Finding a crystal with a set minimum direct gap among crystals that contain potassium

This search asks which of 15 crystals that contain potassium has a minimum direct gap of 3.452 eV, within 0.300 eV. We calculate the minimum direct gap with HSE06 in VASP, one candidate at a time. A prior relaxation with PBEsol provides the crystal structures for these calculations.

Each candidate comes with a known mean atomic mass, listed below.

```
candidate         structure  mean atomic mass (u)
K5ICl4                 R-3m                 46.42
K3NaCr2O8             P-3m1                 26.59
K2TiCl6               Fm-3m                 37.64
KHS                  Pmc2_1                 24.06
KLaTiO4              P4/nmm                 41.41
KTaO3                  Cmmm                 53.61
KLaTi2O6               Pmm2                 36.97
KF                rock salt                 29.05
KTcO4                I4_1/a                 33.35
KZnF3      cubic perovskite                 32.29
K6I3N                 Fm-3m                 62.93
KTlO                   C2/m                 86.49
K3NaTe2O6               P-3                 40.96
K3As                  Fm-3m                 48.05
K5CuSe3               P-62m                 55.11
```

For crystals that contain potassium, earlier results link a higher mean atomic mass to a smaller minimum direct gap in most cases, and the choice of the next candidate follows this trend.

The first candidate is KZnF3, with a minimum direct gap of 8.009 eV. Since the value is too high, we move to a higher mean atomic mass and calculate K5CuSe3 (55.11 u), which yields 1.667 eV. A straight line through the last two results puts the target at a mean atomic mass of about 48.69 u. Among the remaining candidates, K3As comes nearest (48.05 u), and it gives 1.393 eV. The result for K3As moves away from the target, against the rule of thumb, so the mean atomic mass is not all that counts. To raise the value, the next candidate is KTcO4, with a lower mean atomic mass of 33.35 u. It gives 4.791 eV. A linear estimate through the last two results gives a mean atomic mass of about 39.14 u for the target. K2TiCl6, at 37.64 u, comes closest among those left and yields 3.462 eV. That matches the target of 3.452 eV within the tolerance, and the search ends after five runs.